Target: a lattice parameter c of 17.202 Å for NbMoSnSe6 (P3m1), within 0.060 Å. The setting to vary is the pressure. All runs use rev-vdW-DF2 in VASP. The search is limited to 0, 2, 4 and 8 GPa. Runs cannot be made at any other setting.

The search starts at 0 GPa. The result is 18.372 Å.

The value so far is too high. It is known that pressure usually shortens the lattice parameters. The next setting is therefore 4 GPa. It gives 17.574 Å.

The target is still ahead in the same direction. The next setting is 8 GPa. It yields 17.185 Å.

This lies within the tolerance. The search took three runs.

By interpolation, the setting for exactly 17.202 Å is about 7.83 GPa.